Finding the pressure at which AlW2N3 (Immm) reaches a set mean nearest-neighbour distance

Question: which pressure gives AlW2N3 (Immm) a mean nearest-neighbour distance of 2.001 Å, within 0.001 Å? It is answered by runs with PBEsol in VASP 6.6.1. Results can be obtained for 0, 4, 8, 12 and 16 GPa, and for no other settings.

To begin, 0 GPa is tried, giving 2.029 Å. The value so far is too high. Since pressure usually brings the atoms closer together, the next setting is 4 GPa, which gives 2.021 Å.

The last step went the right way but not far enough, so the next run is at 8 GPa, further on. It gives 2.014 Å. Drawing a straight line through the last two results puts the target at about 15.4 GPa, so 16 GPa is run next and gives 2.001 Å. Here the result meets the target of 2.001 Å within the tolerance, and the search is finished.